## Setting the band gap of AlSb (zinc blende) by strain along [111] under uniaxial stress

For AlSb (zinc blende), the strain along [111] under uniaxial stress is sought that brings the band gap to 1.986 eV, within 0.020 eV, using GLLB-SC calculations in GPAW. The geometries used here were relaxed with PBE in an earlier step. Calculations are available only at -3, -2, -1 and 0 %.

Starting at 0 %, the value is 2.112 eV. An extreme setting was tried first and returned a value above the target. The search continues on the one side left, with -2 %, which gives 1.824 eV.

A straight line through the last two runs reaches the target at about -0.9 %. The nearest available setting, -1 %, gives 1.999 eV. That result meets the target of 1.986 eV within the tolerance. The search stops after three runs.